## Searching among films that contain germanium for a chosen ionisation energy

We go through 10 films that contain germanium one at a time, computing the ionisation energy with PBEsol in GPAW, until one lands within 0.1 eV of 7.8 eV. Before these calculations, another method, PBE, relaxes the crystal structures. Below, the table gives each candidate with its band gap from earlier calculations.

| candidate | crystal structure | film | band gap (eV) |
|---|---|---|---|
| ZrGeSO3(001) | – | 11 Å, S at the surface | 0.975 |
| Si2GeN4(010) | P2_1/m | 7.5 Å | 0.939 |
| SiGe6(100) | C2/m | 16.3 Å, H-capped | 0.519 |
| GeSnSb2Te5(010) | Cm | 12.4 Å | 0.580 |
| GeO2(001) | P4_2/mnm | 5.8 Å | 2.232 |
| Si2GeC(100) | Pmn2_1 | 6.9 Å | 0.342 |
| SiGe(10-10) | wurtzite | 6.8 Å, H-capped | 1.096 |
| Ge2BiSbTe5(010) | Cm | 6.2 Å | 0.822 |
| ZnGeN2(010) | Pna2_1 | 9.7 Å | 1.519 |
| GeSn2Te2Se(11-20) | P3m1 | 6.5 Å | 0.644 |

Earlier results for films that contain germanium show that those with a larger band gap mostly have a higher ionisation energy. This guides the choice of candidates. We begin the search at SiGe6(100), which yields 4.4 eV. Since the value is too low, we try GeO2(001), which has a larger band gap (2.232 eV). Result: 7.8 eV. That matches 7.8 eV, and the search ends with this crystal after two runs.